Working out the biaxial strain in the (0001) plane needed for a given band gap in Ga4Br7 (R-3m)

We wanted to find the biaxial strain in the (0001) plane at which Ga4Br7 (R-3m) had a band gap of 1.97 eV, give or take 0.01 eV. For that we ran LDA in CP2K. The geometries came from an earlier relaxation with r2SCAN. Only the settings -0.75, 0, +0.75 and +1.5 % are admissible for the calculations.

To begin with we ran at 0 %, and the result was 2.00 eV. That was too high, and from one run we could not tell which way to move, so we ran a second one at +0.75 %. It gave 1.96 eV.

So we had hit the target within the tolerance and stopped. For exactly 1.97 eV, interpolating between the runs gave a setting of about +0.562 %.